# Sn (diamond): the thickness of a hydrogen-capped film with (110) faces that gives a wanted minimum direct gap

Using CP2K and LDA, we sought the thickness of a hydrogen-capped film with (110) faces at which the minimum direct gap of Sn (diamond) comes to 1.923 eV, with a tolerance of 0.060 eV. The calculations are limited to 4.6, 6.9, 9.2 and 11.5 Å.

Starting at 6.9 Å, we obtain 1.388 eV. This falls short of the target, but a single run cannot show the direction. At 9.2 Å, the second run yields 1.002 eV. Wrong direction, so we switch to 4.6 Å on the other side and obtain 1.890 eV. After three runs, 4.6 Å gives 1.890 eV, which meets the target.